# Searching crystals that contain yttrium for a wanted formation energy

I looked for a formation energy of -2.26 eV/atom, within 0.10 eV/atom, among 14 crystals that contain yttrium. Each candidate was calculated in turn, using PBEsol in VASP. For guidance I used the mean atomic mass, which is known for all of them:

```
candidate                 mean atomic mass (u)
LuYAl6 (P4/mmm)                           53.2
YMnAl (P4/nmm)                            56.9
Y6ZnGaC2 (Fm-3m)                          69.3
NaYBi6 (P4/mmm)                          170.7
LaY3 (Cu3Au type)                        101.4
YSc5N6 (P4/mmm)                           33.1
YAgSe2 (P2_12_12_1)                       88.7
Y2TeSe (R-3m)                             96.1
LaYBr3Cl3 (P3)                            71.7
YSc2In3N6 (C2)                            50.6
YScF6 (Fm-3m)                             31.0
YNbCu2Si4 (P4mm)                          52.7
YTiO3 (cubic perovskite)                  37.0
LaY2Sc3O9 (Cm)                            39.7
```

The choice follows a trend seen for crystals that contain yttrium: where the mean atomic mass is higher, the formation energy is mostly higher too.

First up was Y2TeSe. The result was -1.63 eV/atom. The value was too high, so the next candidate needed a lower mean atomic mass. LaYBr3Cl3 has 71.7 u. Its result was -2.25 eV/atom. This one fits, so I stopped here.